Band gap among crystals that contain aluminium

Problem: which of 15 crystals that contain aluminium has a band gap of 1.9 eV, to within 0.2 eV? We calculate the band gap with HSE06@PBE in GPAW 26.7.0, one candidate at a time. Keep in mind that the geometries come from a PBE relaxation carried out beforehand.

The table lists the mean atomic mass of the candidates, which is known in advance.

```
candidate      structure  mean atomic mass (u)
Al2GaN3             Immm                  27.6
AlPO4               P2_1                  20.3
NbAlO4              C2/m                  30.6
AlGaIn2N4           Aem2                  47.8
Al3Ga4InO12        P-3m1                  33.3
Na2AlGaO4          P-3m1                  25.8
Mg4NbAlO8            I-4                  24.7
Al5GaN6               Cm                  24.1
AlGaS3              C2/m                  38.6
LuYAl2O6             R32                  41.4
Al3In3WO12            R3                  42.2
RbAlH4             I-4m2                  19.4
Al3Ga2InN6            P1                  34.9
Al4Ga3As6P            Cm                  57.0
Al6GaInB4As12         P1                  53.7
```

Among crystals that contain aluminium, a higher mean atomic mass has so far mostly gone with a smaller band gap. This guides the choice of the next candidate. The first calculation, for Al6GaInB4As12, gives 1.2 eV. The result is below target, so AlGaIn2N4, with a lower mean atomic mass of 47.8 u, is next. It gives 1.8 eV. We have found the crystal we were looking for, after two runs.